To find which of 11 crystals that contain aluminium reaches a mean nearest-neighbour distance of 2.074 Å within 0.030 Å, the candidates are calculated one by one with r2SCAN in the unnamed code. The following table gives the known mean atomic mass of every candidate.

\begin{tabular}{lr}
\hline
candidate & mean atomic mass (u) \\
\hline
VAlC2 (R-3m) & 25.49 \\
AlCdSbTe (R3m) & 97.19 \\
Al3PtRu2 (P4/mmm) & 79.69 \\
Al2InN3 (Cmc2\_1) & 35.13 \\
GaAlAs2 (Pmn2\_1) & 61.64 \\
ZnAlAsSe (R3m) & 61.56 \\
Al2In2AsP3 (Pmm2) & 56.43 \\
Ta2Al5Ag (P4/mmm) & 75.58 \\
AlNi (CsCl type) & 42.84 \\
Al2Ga3InSb6 (P31m) & 92.38 \\
Li3Al2GaO6 (C2/m) & 20.04 \\
\hline
\end{tabular}

For crystals that contain aluminium, earlier results indicate that a higher mean atomic mass usually comes with a larger mean nearest-neighbour distance. The search uses this as a guide.

With Al2In2AsP3 as the first candidate, the result is 2.440 Å. The result is too high, so the next candidate should have a lower mean atomic mass: VAlC2, at 25.49 u, which gives 2.082 Å. Here the tolerance is met, and this crystal is the one that was looked for.